## Screening crystals that contain silicon for a target minimum direct gap

This memo reports a search among 12 crystals that contain silicon for one with a minimum direct gap of 2.489 eV, to within 0.200 eV. Candidates are calculated one after another with PBEsol using Quantum ESPRESSO.

For each candidate, the volume per atom is already known from earlier calculations:

| candidate | structure | volume per atom (Å³) |
|---|---|---|
| BaSiO3 | cubic perovskite | 10.87 |
| Hf3Si3N8 | C2 | 11.59 |
| Mg2SiSnN4 | I-4 | 12.23 |
| Ca2Si | Pnma | 26.56 |
| SiO2 | P4_2/mnm | 7.86 |
| SiSn | P3m1 | 26.80 |
| Li2MgSiSe3S | Cm | 22.17 |
| TiSi2SnO8 | P3 | 19.16 |
| Ti2SiGeO8 | I-4m2 | 10.07 |
| Mg2SiO4 | Pbam | 8.86 |
| Si2As2O | Cmc2_1 | 19.71 |
| SiTe2 | I-42d | 32.16 |

Guided by earlier results for crystals that contain silicon, where a larger volume per atom mostly came with a smaller minimum direct gap, the search picks candidates accordingly.

1. Starting with TiSi2SnO8 gives a minimum direct gap of 3.546 eV.
2. With the result too high, the search moves to Ca2Si, whose volume per atom is 26.56 Å³, a larger value. It yields 0.147 eV.
3. From the last two results, a linear estimate calls for a volume per atom of roughly 21.46 Å³. Next is Li2MgSiSe3S, with 22.17 Å³, returning 2.504 eV.

Target of 2.489 eV met. This crystal is the one the search was after.